Target: an in-plane stress of 3.080 GPa ± 0.400 GPa for La2Pd3Pt3 (P-4m2). Setting varied: biaxial strain in the (100) plane. Method: PBEsol in CP2K 2026.2. Runs are available only at -2, -1, +1 and +2 %.

A first calculation at -1 % yields -1.895 GPa. The current value is too low, and more stretching needs more tensile stress. This points to +1 % as the next setting. It gives 1.690 GPa. A straight line through the last two runs reaches the target at about +1.8 %. The nearest available setting, +2 %, gives 3.207 GPa. This is within the tolerance, and the search ends.

The following table gives every run in the sequence in which it was carried out.

| strain (%) | in-plane stress (GPa) |
|---|---|
| -1 | -1.895 |
| 1 | 1.690 |
| 2 | 3.207 |